Using SIESTA 5.4.2 at the PBE level, we calculate the density of states near the Fermi level of 14 crystals that contain iron one at a time until a value of 0.844 states/eV per atom, within 0.020 states/eV per atom, is found. Earlier calculations provide the mean nearest-neighbour distance for every candidate, as summarised in the following table.

<table>
<tr><th>candidate</th><th>mean nearest-neighbour distance (Å)</th></tr>
<tr><td>Ba2TaFeO6 (P4/mmm)</td><td>2.16</td></tr>
<tr><td>FeCuH4 (Cmmm)</td><td>1.69</td></tr>
<tr><td>FeIr3 (Cu3Au type)</td><td>2.71</td></tr>
<tr><td>KFeNiAs2 (I-4m2)</td><td>2.56</td></tr>
<tr><td>Fe3NiPt (P4mm)</td><td>2.55</td></tr>
<tr><td>Fe3Pd2Pt (P4/mmm)</td><td>2.69</td></tr>
<tr><td>Fe4NiPd2Pt (C2/m)</td><td>2.62</td></tr>
<tr><td>FePt (R-3m)</td><td>2.70</td></tr>
<tr><td>Fe2Co (Fmmm)</td><td>2.46</td></tr>
<tr><td>Fe2CoPt (Cmmm)</td><td>2.62</td></tr>
<tr><td>FeRh (CsCl type)</td><td>2.61</td></tr>
<tr><td>Fe3Co2Pd (P-3m1)</td><td>2.46</td></tr>
<tr><td>FeCoNiPt (Pmmm)</td><td>2.59</td></tr>
<tr><td>MgFeF4 (Cmmm)</td><td>2.04</td></tr>
</table>

Previous results for crystals that contain iron reveal a positive correlation: those with a larger mean nearest-neighbour distance mostly exhibit a higher density of states near the Fermi level. This informs the order of evaluation.

1. The search starts with Fe3Pd2Pt, yielding 0.672 states/eV per atom.
2. The result is below the target, so FeIr3, with a larger mean nearest-neighbour distance of 2.71 Å, is calculated next and gives 1.118 states/eV per atom.
3. The result is above the target, so FePt, with a smaller mean nearest-neighbour distance of 2.70 Å, is calculated next and gives 0.850 states/eV per atom.

This crystal thus satisfies the target, and the search ends after three runs in total.